This part of the data set records a search for the biaxial strain in the (100) plane that brings the volume per atom of TaNb2C3 (Immm) to 10.70 Å³, to within 0.03 Å³, using calculations with PBE in VASP 6.6.1. Calculations in this data set can be run only at -3.6, -2.4, -1.2 and 0 %, and no intermediate settings are available.

A first calculation at -2.4 % returns 10.89 Å³. The result up to here was too high. Given that stretching a crystal usually gives it more volume, the appropriate next setting was -3.6 %, and it gave 10.71 Å³. With this the search was complete, since the result is within the tolerance.